### Setting the strain along [1-100] under uniaxial stress for a target density in BaAu5 (P6/mmm)

Calculations with PBEsol in VASP 6.6.1 are used to find the strain along [1-100] under uniaxial stress at which the density of BaAu5 (P6/mmm) comes to 14.455 g/cm³, within 0.020 g/cm³. The available runs cover 0, +1.5, +3 and +4.5 % and nothing in between.

Starting from 0 %, the calculation gives 14.549 g/cm³. So far the result is too high, and stretching a crystal usually lowers its density. That points the search toward +3 %, where the value becomes 14.421 g/cm³. The last two results, joined by a straight line, suggest about +2.2 %. At +1.5 %, the nearest setting on offer, the value is 14.497 g/cm³. The result for +1.5 % and the result for +3 % lie on either side of 14.455 g/cm³, and these two settings are neighbours, so nothing in between is available. Neither value is within the tolerance. The closest is 14.421 g/cm³, obtained with +3 %, and a straight line between the two results reaches the target at about +2.3 %.